# Adjusting the pressure to set the mean nearest-neighbour distance of InAgBr2 (R3m)

Calculations with PBEsol in Quantum ESPRESSO 7.5 were made to find at which pressure the mean nearest-neighbour distance of InAgBr2 (R3m) would come to 2.7221 Å, with a tolerance of 0.0050 Å. No settings other than 0, 1, 2, 3 and 4 GPa could be used for the runs.

The search began at 0 GPa, where the value came out at 2.7537 Å. So far the result had been too high. It is known that pressure usually brings the atoms closer together. The search therefore moved to 1 GPa, and this gave 2.7199 Å. With this value inside the tolerance, the search was complete after two runs.